Matching a required band gap within a set of crystals that contain aluminium

Search over 14 crystals that contain aluminium for a band gap of 3.465 eV, to within 0.100 eV. Calculations: revPBE in FLEUR, one crystal at a time. Geometries: taken from a prior relaxation with PBE.

The table gives the mean atomic mass of every candidate, already known before the search.

```
candidate   structure  mean atomic mass (u)
LaYAl2O6        P-3m1                 37.78
Al2CdTe4       spinel                 96.68
AlNi        CsCl type                 42.84
AlGaAsN           R3m                 46.41
Al3NiAg          P3m1                 49.50
AlCo        CsCl type                 42.96
Al4SbAsP2       P-42m                 45.82
ScAlIn2N4        P2/m                 44.70
GaAlSb2           R3m                 85.06
LaYAl2O6          R32                 37.78
SrMgTaAlO6      F-43m                 41.59
Al4CoNi2Pt       P4mm                 59.92
Al2Ga            Immm                 41.23
Al3In2N5         R-3m                 38.06
```

Guide for the search: among crystals that contain aluminium, the mean atomic mass and the band gap have mostly moved in opposite directions in earlier results, a higher mean atomic mass going with a smaller band gap.

The first crystal calculated is GaAlSb2, giving 0.216 eV. The value is too low, so the next pick has a lower mean atomic mass. Al4SbAsP2, with 45.82 u, gives 0.638 eV. Too low, so next a crystal with a lower mean atomic mass: LaYAl2O6 (P-3m1) (mean atomic mass 37.78 u), which gives 3.523 eV. Match found: this is the crystal that was looked for. Search closed.